Finding a target volume per atom among crystals that contain gallium

To find, among 11 crystals that contain gallium, the one with a volume per atom of 23.4 Å³, within 0.3 Å³, I calculated the candidates one by one using PBE0 in VASP 6.6.1.

The table below lists the mean atomic mass of each candidate, which was already known.

| candidate | structure | mean atomic mass (u) |
|---|---|---|
| GaF | CsCl type | 44.36 |
| GaAs | zinc blende | 72.32 |
| GaF | zinc blende | 44.36 |
| GaGe | zinc blende | 71.18 |
| Ga3BAs4 | Pmm2 | 64.96 |
| GaN | wurtzite | 41.87 |
| GaSb | I-4m2 | 95.74 |
| GaS | P6_3/mmc | 50.89 |
| GaAs | rock salt | 72.32 |
| GaP | zinc blende | 50.35 |
| GaAl3As4 | Amm2 | 56.29 |

The choice was guided by earlier results for crystals that contain gallium, where those with a higher mean atomic mass mostly also have a larger volume per atom.

The first candidate was GaN, with a volume per atom of 11.3 Å³. Since the result was below the target, I moved to GaSb, with a higher mean atomic mass of 95.74 u, and got 23.2 Å³. This is therefore the crystal the search was meant to find, reached after two runs.